### Reaching a set minimum direct gap in SnO2 (rutile) by changing the biaxial strain in the (001) plane

Target: a minimum direct gap of 2.548 eV for SnO2 (rutile), with a tolerance of 0.020 eV. We vary the biaxial strain in the (001) plane and calculate each case with HSE06@PBE in GPAW. Structure relaxation was done first, with PBEsol, and the values here build on those structures. Any run has to use one of -1.6, -0.8, 0, +0.8 and +1.6 %. Settings in between are not available.

The first run, at 0 %, gives 2.724 eV.

This is above the target, and one run is not enough to know which way to move. At -0.8 % the result is 2.807 eV.

A linear estimate through the last two runs points to about +1.70 %. We run the nearest setting, +1.6 %, and obtain 2.559 eV.

That lands within the tolerance around the target 2.548 eV, and we stop.

Here are all of those runs together, in the order we ran them.

```
strain (%)	minimum direct gap (eV)
0	2.724
-0.8	2.807
1.6	2.559
```